**Screening crystals of space group P-3m1 by volume per atom**

This search goes through 12 crystals of space group P-3m1 to find one whose volume per atom is 22.50 Å³, within 0.50 Å³. Candidates are run one at a time with r2SCAN in VASP.

We already have the mean atomic mass for all candidates, as listed here.

| candidate | mean atomic mass (u) |
|---|---|
| TiVN2 | 31.7 |
| BaGa2Au3 | 144.6 |
| Sc2AlN3 | 26.5 |
| ScGa2InSe6 | 77.3 |
| Y2CuAgO4 | 51.7 |
| TaWN2 | 98.2 |
| SiGe5 | 65.2 |
| Nb2RuN3 | 54.8 |
| MgZn2Se3 | 65.3 |
| TiTaAlC | 67.0 |
| Li6I3N | 43.6 |
| AlBiO3 | 56.8 |

The search is guided by a trend seen in earlier results for crystals of space group P-3m1. Those with a higher mean atomic mass mostly also have a larger volume per atom.

Our first calculation, for TiTaAlC, gives a volume per atom of 14.09 Å³. Since the value is too low, we pick TaWN2, whose mean atomic mass is higher at 98.2 u. The calculation gives 10.39 Å³. Against the rule of thumb, TaWN2 takes us further from the target. Clearly other factors matter besides the mean atomic mass, so the search continues. Since the value is too low, we pick BaGa2Au3, whose mean atomic mass is higher at 144.6 u. The calculation gives 22.43 Å³. Since this matches 22.50 Å³ within the tolerance, the search ends with this crystal.